Selecting from crystals that contain indium by effective electron mass

The effective electron mass is to be 0.18 mₑ, within 0.01 mₑ, for one of 12 crystals that contain indium. Candidates are calculated singly with LDA, using CP2K 2026.2. We begin with the band gap of each candidate, known from earlier calculations.

| candidate | structure | band gap (eV) |
|---|---|---|
| InI | Cmcm | 0.8 |
| AlGa2InSe6 | Cm | 0.7 |
| Al2GaIn2As5 | Imm2 | 0.5 |
| GaInAsP | P-4m2 | 0.3 |
| Ga2In3As2P3 | Imm2 | 0.3 |
| YAlIn2N4 | P1 | 1.1 |
| AlIn3As2P2 | Cmm2 | 0.6 |
| ScGaIn2N4 | Cm | 1.1 |
| ScAl6Ga3In2P12 | P1 | 1.5 |
| Al2InAs2P | I-4m2 | 1.2 |
| AlInS3 | R32 | 1.4 |
| AlInO3 | R32 | 2.5 |

Earlier results for crystals that contain indium show that those with a larger band gap mostly have a larger effective electron mass. This guides the choice. Starting with GaInAsP, the calculated effective electron mass is 0.03 mₑ. Too low. We therefore take ScAl6Ga3In2P12, whose band gap is larger (1.5 eV), and obtain 0.27 mₑ. The value is too high. Moving to a smaller band gap, InI (0.8 eV) gives 0.19 mₑ. That is close enough to the target, so this crystal is the answer.